**Finding the biaxial strain in the (001) plane at which Mg2HgTe2Se (I-4m2) has a desired mean nearest-neighbour distance**

Calculations with PET-MAD-S 1.6 in UPET 0.3.1 were used to locate the biaxial strain in the (001) plane at which the mean nearest-neighbour distance of Mg2HgTe2Se (I-4m2) came to 2.7334 Å, within 0.0010 Å. Only the settings 0, +1.2, +2.4 and +3.6 % were available for the calculations.

We started at +1.2 % and obtained 2.7181 Å.

Because stretching a crystal usually moves its atoms apart and the last result was too low, the search proceeded to +2.4 %. This run gave 2.7259 Å.

A straight line through the last two runs reached the target at about +3.6 %. The nearest available setting, +3.6 %, gave 2.7339 Å.

With this value within the tolerance, the search ended.

The runs were performed in the sequence given in the following table.

| strain (%) | mean nearest-neighbour distance (Å) |
|---|---|
| 1.2 | 2.7181 |
| 2.4 | 2.7259 |
| 3.6 | 2.7339 |